Which of 12 crystals of space group P2/m that contain nickel has a net spin moment per atom of 1.800 μB, within 0.040 μB? The net spin moment per atom is calculated with PBE in SIESTA, one candidate at a time.

The density of states near the Fermi level of each candidate is known from earlier calculations:

\begin{tabular}{lr}
\hline
candidate & DOS within 0.2 eV of the Fermi level (states/eV per atom) \\
\hline
FeNi2Pt & 1.072 \\
FeNiPtIr & 1.014 \\
FeNiPdPt & 1.119 \\
CoNi2Pt & 1.355 \\
MnFeNiPt & 1.144 \\
FeCoNiPt & 0.866 \\
FeNi & 0.786 \\
MnNi2Pt & 0.842 \\
Fe2NiPt & 0.904 \\
Ni5Pt & 1.694 \\
MnFe2Ni3 & 0.711 \\
FeCoNi & 0.787 \\
\hline
\end{tabular}

The choice is guided by earlier results for crystals of space group P2/m that contain nickel: where the density of states near the Fermi level is higher, the net spin moment per atom is mostly smaller.

1. For FeNiPdPt, the first candidate, the net spin moment per atom is 1.144 μB.
2. This is too low, so a crystal with a lower density of states near the Fermi level comes next: MnFe2Ni3, with 0.711 states/eV per atom. It gives 1.778 μB.

With the result inside the tolerance of the target, this crystal is the one sought. The search took two runs.